Which of 9 crystals of space group Cm has an effective electron mass of 3.28 mₑ, within 0.01 mₑ, is determined by calculating the effective electron mass of one candidate at a time with PBEsol in GPAW. Structural relaxation preceded the calculations and was carried out with PBE.

Values of minimum direct gap for the candidates, as obtained in earlier calculations, are collected below.

```
candidate    minimum direct gap (eV)
Ga4B3P7                          0.7
ScIn5N6                          0.3
ScGa2InO6                        1.7
LuGa3O6                          2.1
Li2CuTeS3I                       1.1
Y2SiGeO7                         4.3
ZrHf3O8                          4.8
ScGaN2                           2.8
Zn3Be3Se2S4                      2.7
```

For crystals of space group Cm, earlier results indicate that the effective electron mass is mostly larger where the minimum direct gap is larger. This trend is used to select the next candidate.

The first candidate is Ga4B3P7, with a calculated effective electron mass of 0.33 mₑ. This is below the target, so a crystal with a larger minimum direct gap is taken next: ZrHf3O8, with a minimum direct gap of 4.8 eV. It gives 3.28 mₑ. The result agrees with the target of 3.28 mₑ within the tolerance, and this crystal is therefore the one that was sought.